Which pressure gives V2O3 (R-3m) a density of 3.039 g/cm³? We accept any result within 0.030 g/cm³. To find out, we run PET-OMAD-S calculations in UPET. Only the following settings can be chosen for a run: 0, 2, 4 and 8 GPa.

The first run is at 0 GPa. It gives 2.760 g/cm³.
The current value is too low. Here the physics helps, since pressure raises the density. The next setting is therefore 4 GPa. It gives 3.035 g/cm³.
This value lies within the tolerance. The search ends after two runs.